At which biaxial strain in the (11-20) plane does the density of In2SbAs (R3m) reach 5.34 g/cm³, within 0.01 g/cm³? Calculations with PET-OMat-S in UPET 0.3.1 answer this. We can compute the crystal only at -1.6, -0.8, 0, +0.8 and +1.6 %.

We start at -0.8 % and obtain 5.40 g/cm³.
The value so far is too high. Since stretching a crystal usually lowers its density, the next run moves to 0 %, which gives 5.35 g/cm³.
That is within the tolerance, so the search stops here.